# Locating a wanted ionisation energy among films that contain gallium

Calculations with PBEsol in the unnamed code are used to search 13 films that contain gallium for one whose ionisation energy comes to 4.87 eV, allowing a deviation of 0.05 eV, with one candidate calculated at a time. The table below gives the mean nearest-neighbour distance of the candidates, taken from earlier calculations.

\begin{tabular}{lrrr}
\hline
candidate & crystal structure & film & mean nearest-neighbour distance (Å) \\
\hline
Ga2GeTe(110) & I-42d & 12.6 Å & 2.50 \\
AlGa4InAs2P4(010) & Cm & 5.9 Å & 2.38 \\
Ga5InP6(010) & Cm & 5.8 Å & 2.35 \\
GaAlP2(110) & I-42d & 7.7 Å & 2.33 \\
AlGa4SbAs4(010) & Cm & 4.1 Å & 2.42 \\
GaAg2BS4(100) & I-4 & 5.5 Å & 2.09 \\
Ga2PN(11-20) & P3m1 & 7.0 Å & 2.00 \\
Ga3AlN4(010) & Cm & 7.9 Å & 1.87 \\
Ga3In2As5(100) & I-4m2 & 6.2 Å & 2.50 \\
Na2GaCoO4(010) & C2/m & 5.9 Å & 1.97 \\
Al2GaP3(11-20) & P3m1 & 5.8 Å & 2.34 \\
NbGaO4(010) & Cmmm & 10.0 Å & 1.95 \\
GaInSbAs(11-20) & P3m1 & 4.3 Å & 2.50 \\
\hline
\end{tabular}

Previous results for films that contain gallium suggest an opposing trend: where the mean nearest-neighbour distance is larger, the ionisation energy is mostly lower, and the search draws on this.

For the first candidate, Ga3AlN4(010), the result is 5.82 eV. Because the value exceeds the target, Ga2PN(11-20) is tried next, since its mean nearest-neighbour distance of 2.00 Å is larger. It returns 5.34 eV. A linear estimate based on the last two results suggests a mean nearest-neighbour distance of about 2.13 Å. Of the remaining crystals, GaAg2BS4(100) (2.09 Å) lies nearest to this, and its result is 5.43 eV. This result for GaAg2BS4(100) departs from the expected trend and moves away from the target, a sign that other factors besides the mean nearest-neighbour distance play a part. The search is therefore continued. With the value too high, the next choice is Al2GaP3(11-20), which has a larger mean nearest-neighbour distance of 2.34 Å and gives 5.60 eV. The outcome for Al2GaP3(11-20) goes against the rule of thumb, since it lies further from the target, and so the mean nearest-neighbour distance cannot be all that matters. The search carries on. With the value too high, the next choice is Ga3In2As5(100), which has a larger mean nearest-neighbour distance of 2.50 Å and gives 4.84 eV. The calculation for Ga3In2As5(100) gives 4.84 eV, close enough to 4.87 eV, and the search therefore stops after five runs.